For AgSbSe2 (P3m1), we search for the pressure that gives a density of 6.00 g/cm³ within 0.03 g/cm³. The runs use r2SCAN in VASP 6.6.1. Calculations are available only at 0, 2, 4 and 6 GPa.

Run one uses 4 GPa and gives 5.81 g/cm³. The current result is too low. It is known that pressure raises the density. The search therefore moves to 6 GPa, which gives 6.01 g/cm³. The result lies within the tolerance. The search ends after two runs.